### Tuning the mean nearest-neighbour distance of RbNbF3 (cubic perovskite) by pressure

At what pressure is the mean nearest-neighbour distance of RbNbF3 (cubic perovskite) equal to 2.242 Å, within 0.006 Å? We answer with PBE runs in GPAW. The search is restricted to 0, 4, 8, 12 and 16 GPa, since no other settings can be run.

At 0 GPa, the first run gives 2.359 Å. So far the result is too high, and pressure usually brings the atoms closer together. This points to 8 GPa, which gives 2.288 Å. By a straight line through the last two runs, the target lies at about 13.2 GPa. Running 12 GPa, the closest available, yields 2.262 Å. The last two runs, joined by a straight line, meet the target at about 15.1 GPa. At 16 GPa, the nearest setting, the result is 2.239 Å. Close enough to 2.242 Å, within the tolerance. Done.

For reference, all runs of this exercise are tabulated below in the order performed.

```
pressure (GPa)  mean nearest-neighbour distance (Å)
0                                             2.359
8                                             2.288
12                                            2.262
16                                            2.239
```